The aim was to identify, among 16 crystals that contain iron, a crystal whose mean nearest-neighbour distance equals 2.5638 Å to within 0.0200 Å. Calculations at the r2SCAN+rVV10 level were run with the unnamed plane-wave code for one candidate at a time. The mean atomic mass was available for every candidate in advance and is tabulated below.

```
candidate     structure  mean atomic mass (u)
FeAsS            P2_1/c                  54.3
MnFe3Co2Pt2        Pmmm                  91.3
BaFe2As2         I4/mmm                  79.8
MnFe7             Fm-3m                  55.7
La2ScFeO6           R-3                  47.5
La2AlFeO6         Fm-3m                  45.7
FeCo3Ge            Cmcm                  61.1
TaAlFe2         Heusler                  79.9
Fe2CoO4          spinel                  33.5
YFe2Si2          I4/mmm                  51.4
Ga2Fe2S5          P-3m1                  45.7
Ga2Fe2Se5         P-3m1                  71.8
RbFeCl3        P6_3/mmc                  49.5
Fe2PdPt5         I4/mmm                 149.2
FeNi3        Cu3Au type                  58.0
Al5Fe3           P4/mmm                  37.8
```

Earlier results for crystals that contain iron show that those with a higher mean atomic mass mostly have a larger mean nearest-neighbour distance. This is used to guide the choice of candidates. The first candidate was Fe2CoO4, for which a mean nearest-neighbour distance of 1.9799 Å was obtained. The value falls short of the target. Accordingly, MnFe3Co2Pt2, whose mean atomic mass is higher at 91.3 u, was calculated next and yielded 2.5548 Å. This crystal is therefore the one that was sought, and the search is ended.